# Step by step: choosing the biaxial strain in the (110) plane for a wanted volume per atom in ZnAl2Se4 (I-42m)

The task was to find the biaxial strain in the (110) plane that brought the volume per atom of ZnAl2Se4 (I-42m) to 24.632 Å³, within 0.080 Å³. Each run was a HISS calculation done in the unnamed code. We restricted ourselves to -2, -1, 0, +1 and +2 %, because no calculations could be carried out at any other setting.

We started at -1 % and got 23.424 Å³. At this point the value was too low. We knew that stretching a crystal usually gives it more volume, so we chose +1 % as the next setting, on the side that this pointed to. It gave 24.202 Å³. We drew a straight line through the last two results. It crossed the target at about +2.1 %, so we ran the nearest available setting, +2 %, and got 24.607 Å³. That result fell within the tolerance of the target, and we ended the search after three runs.